## Progress on screening crystals of space group Pm by minimum direct gap

The aim here is to find, among 11 crystals of space group Pm, one with a minimum direct gap of 0.30 eV to within 0.05 eV. Each candidate gets its own LDA calculation in CP2K 2026.2, one after the other. Here is the mean nearest-neighbour distance of every candidate, as found in earlier calculations.

| candidate | mean nearest-neighbour distance (Å) |
|---|---|
| Bi3SbTe3Se3 | 2.90 |
| Zn3CdTe2Se2 | 2.50 |
| Si7SnC8 | 1.88 |
| In4SeS3 | 2.53 |
| Si3Ge | 2.34 |
| Al2GaAsN4 | 1.90 |
| CdGeH2O4 | 1.40 |
| Mo2SeS3 | 2.41 |
| ZnCd2HgTe4 | 2.71 |
| Zn4Te3Se | 2.52 |
| Al8As3P5 | 2.37 |

Previous calculations on crystals of space group Pm show a pattern: where the mean nearest-neighbour distance is larger, the minimum direct gap is mostly smaller. This steers our choice.

The first candidate is Al8As3P5, and it gives 1.65 eV. The value is too high, so we went for Bi3SbTe3Se3, which has a larger mean nearest-neighbour distance of 2.90 Å. It gives 0.20 eV. A straight line through the last two results puts the target at a mean nearest-neighbour distance of about 2.86 Å. Of the candidates left, ZnCd2HgTe4 comes closest, with 2.71 Å, and it gives 0.38 eV. We are stopping the search at this point. Based on what we have computed and on the rule we followed, the wanted mean nearest-neighbour distance lies somewhere between 2.71 Å and 2.90 Å. None of the candidates still untried sits in that interval. For the record, ZnCd2HgTe4's value of 0.38 eV was the closest we got.